We look for the pressure at which Ti5Te4 (I4/m) has a mean nearest-neighbour distance of 2.7365 Å, within 0.0030 Å, using PBE calculations in VASP 6.6.1. Calculations are available only at the following settings: 0, 2, 4 and 8 GPa.

We start at 0 GPa and obtain 2.8010 Å. The value so far is too high. Since pressure usually brings the atoms closer together, the next run moves to 4 GPa, which gives 2.7670 Å. A straight line through the last two runs reaches the target at about 7.6 GPa. The nearest available setting is 8 GPa, which gives 2.7349 Å. Here the result meets the tolerance, and the search ends.